The 15 candidates are antimony-doped crystals that contain sulfur, and the aim is a substitution energy of 2.24 eV within 0.20 eV. Calculations use rev-vdW-DF2 in VASP 6.6.1, one candidate per run.

The candidates and their change in volume per atom, taken from earlier calculations:

| candidate | crystal structure | defect | change in volume (%) |
|---|---|---|---|
| ZrSnSe3S | P3m1 | Sb-doped, cell of 24 atoms | 0.401 |
| WMoSe2S2 | P3m1 | Sb-doped, cell of 24 atoms | 1.139 |
| TaSnSeS3 | Pm | Sb-doped, cell of 24 atoms | 0.253 |
| NbWTe3S | P3m1 | Sb-doped, cell of 24 atoms | -0.897 |
| Pt4Se5S3 | P3m1 | Sb-doped, cell of 36 atoms | 2.311 |
| W3MoSe4S4 | Pmm2 | Sb-doped, cell of 24 atoms | 1.609 |
| Mo4Se7S | Pm | Sb-doped, cell of 24 atoms | 1.067 |
| NbMoSe2S2 | P-6m2 | Sb-doped, cell of 24 atoms | 3.455 |
| TiPbSe2S2 | P3m1 | Sb-doped, cell of 24 atoms | -0.113 |
| WMoTe3S | P-3m1 | Sb-doped, cell of 36 atoms | -0.448 |
| W2Te3S | P3m1 | Sb-doped, cell of 24 atoms | 1.998 |
| TaWTeS3 | P3m1 | Sb-doped, cell of 24 atoms | 3.155 |
| VSnSe2S2 | P-3m1 | Sb-doped, cell of 24 atoms | 0.554 |
| Ge4SnTe4S | R3m | Sb-doped, cell of 30 atoms | -1.496 |
| GaIn2SeS3 | P3m1 | Sb-doped, cell of 28 atoms | 0.946 |

Earlier results for antimony-doped crystals that contain sulfur show that those with a larger change in volume per atom mostly have a higher substitution energy. This was used to guide the choice. A first calculation, for Sb-doped TaWTeS3, gives 4.22 eV. Too high. Next comes Sb-doped WMoSe2S2, whose change in volume per atom is smaller (1.139 %). Result: 1.93 eV. From a straight line through the two latest results, a change in volume per atom of about 1.412 % is expected to meet the target. Sb-doped W3MoSe4S4, with 1.609 %, is nearest among the remaining ones. Result: 2.16 eV. This crystal meets the target. The search was completed in three runs.